Calculations with PBE, performed in GPAW 26.7.0, are used to determine the strain along [010] under uniaxial stress at which TiVWGe6 (P2) attains a transverse strain of −0.22 %, within 0.05 %. No settings other than -2.4, -1.2, +1.2 and +2.4 % are accessible to calculation.

Starting at −2.4 %, the calculation gives 0.53 %. At this stage the result was too high. It is known that a crystal that is stretched in one direction usually shrinks across it. Accordingly, the search moved to −1.2 %, where the calculated value was 0.25 %.

A straight line through the last two runs reaches the target at about +0.8 %. The nearest available setting, +1.2 %, gives −0.22 %. This satisfies the tolerance. In total the search comprised three runs.